Sought here is a crystal among 11 crystals of space group Imma with a Debye temperature of 531 K, within 10 K. Values come from MACE-MPA-0 in MACE 0.3.16, one candidate at a time. From earlier calculations, each candidate has a known volume per atom:

```json
[
  {"candidate": "ZrSnSe4", "volume per atom (Å³)": 28.21},
  {"candidate": "HfVMn", "volume per atom (Å³)": 15.21},
  {"candidate": "HfSnS4", "volume per atom (Å³)": 23.94},
  {"candidate": "ZnAlInO4", "volume per atom (Å³)": 11.52},
  {"candidate": "TiVMn", "volume per atom (Å³)": 13.91},
  {"candidate": "ScFePd", "volume per atom (Å³)": 16.19},
  {"candidate": "MgScGaO4", "volume per atom (Å³)": 11.53},
  {"candidate": "La2ZrHfO7", "volume per atom (Å³)": 14.49},
  {"candidate": "Y2NbBiO7", "volume per atom (Å³)": 14.31},
  {"candidate": "ThBi", "volume per atom (Å³)": 30.25},
  {"candidate": "ZrVMn", "volume per atom (Å³)": 15.40}
]
```

Guiding the choice is a trend from earlier results for crystals of space group Imma: those with a larger volume per atom mostly have a lower Debye temperature.

1. The first candidate is TiVMn, and its Debye temperature comes out as 454 K.
2. Since the result falls short of the target, ZnAlInO4 follows, with a smaller volume per atom of 11.52 Å³, and yields 535 K.

This crystal is the one sought, matching 531 K. The search ends after two runs.